Adjusting the biaxial strain in the (001) plane to reach a target volume per atom in Ga (Cmce)

For Ga (Cmce), we want to find the biaxial strain in the (001) plane at which the volume per atom comes to 18.184 Å³, within 0.040 Å³. We answer this with calculations using PET-OMAD-S in UPET 0.3.1. Before we look for an answer, keep in mind that calculations can only be run at a fixed set of settings, namely -4.5, -3, -1.5 and 0 %.

As a starting point we choose 0 %, and the calculation gives 19.077 Å³. Let us use what we know from physics. The current value is too high, and stretching a crystal usually gives it more volume. That points us toward −3 %, and the calculation gives 18.444 Å³. A linear estimate from the last two runs puts the target at about −4.2 %. The nearest setting we can use is −4.5 %, which gives 18.197 Å³. This is close enough to the target of 18.184 Å³, so the search ends after three runs.